To identify a crystal with an effective electron mass of 0.474 mₑ (tolerance 0.030 mₑ) among 13 crystals of space group R3m, LDA calculations were run in VASP for one candidate at a time. Before the properties were calculated, each structure had been relaxed at the r2SCAN level. Values of the band gap from earlier calculations are given for all candidates in the table that follows.

| candidate | band gap (eV) |
|---|---|
| MgInAsSe | 0.429 |
| AlGa4As5 | 0.472 |
| Si2GeN4 | 2.509 |
| ZnSiN2 | 0.846 |
| B2PN | 0.306 |
| ScGe3H3S6 | 1.134 |
| ScGe3H3O6 | 1.845 |
| Al4GaAsP4 | 1.298 |
| B5As2P3 | 0.960 |
| ZrSiC2 | 0.944 |
| ZnAlAsS | 1.108 |
| AlIn4P5 | 0.721 |
| KLiTa2O6 | 1.966 |

Candidates were selected using the trend found earlier for crystals of space group R3m: a larger band gap mostly came with a larger effective electron mass.

Starting with MgInAsSe, we obtained 0.047 mₑ. As the last result was too low, the search moved to a larger band gap and took ScGe3H3S6 (1.134 eV), giving 0.655 mₑ. A linear estimate from the two most recent results put the target near a band gap of 0.924 eV. The closest remaining candidate was ZrSiC2, with 0.944 eV, which yielded 0.476 mₑ. This matched the target of 0.474 mₑ within the tolerance, so this crystal was the one being looked for.